Which biaxial strain in the (0001) plane gives HfTa2WC4 (R3m) a volume per atom of 11.060 Å³ within 0.020 Å³? Calculations with r2SCAN in VASP answer this. Only -3, -2, -1 and 0 % can be used as settings for the runs.

The first run, at -3 %, gives 10.770 Å³. The current value is too low. It is known that stretching a crystal usually gives it more volume. Accordingly, -1 % comes next and yields 11.057 Å³. With the result this close to 11.060 Å³, within the tolerance, no further runs are needed. The search took two runs.